A crystal with a formation energy of −0.1908 eV/atom, within 0.0200 eV/atom, is sought among 10 crystals that contain aluminium. One candidate at a time is calculated with PBE in VASP.

We list the volume per atom of the candidates in the table below. The values are taken from earlier calculations.

| candidate | volume per atom (Å³) |
|---|---|
| AlNi (CsCl type) | 12.1 |
| Ti3Al (P6_3/mmc) | 16.7 |
| La3AlB (Pm-3m) | 29.6 |
| LaDy3Al6Co2 (P6_3/mmc) | 20.8 |
| La2AlNiO6 (P4/mmm) | 11.2 |
| Al3Co4B2 (P4/mmm) | 10.2 |
| Ta12AlAgPt2 (P2/m) | 17.6 |
| Al2GaIn3As4P2 (C2) | 25.4 |
| Al6AsP5 (P3m1) | 21.3 |
| AlInAsN (Pmm2) | 18.8 |

Earlier results are available for crystals that contain aluminium. They show that the formation energy mostly rises with the volume per atom, so a larger volume per atom points to a higher formation energy. This guides the selection.

The search starts with Ti3Al, which gives −0.2824 eV/atom. This result is too low, so the next candidate should have a larger volume per atom. It is Ta12AlAgPt2, with a volume per atom of 17.6 Å³, and gives −0.1864 eV/atom. This value is within the tolerance. The search ends with this crystal, after two runs.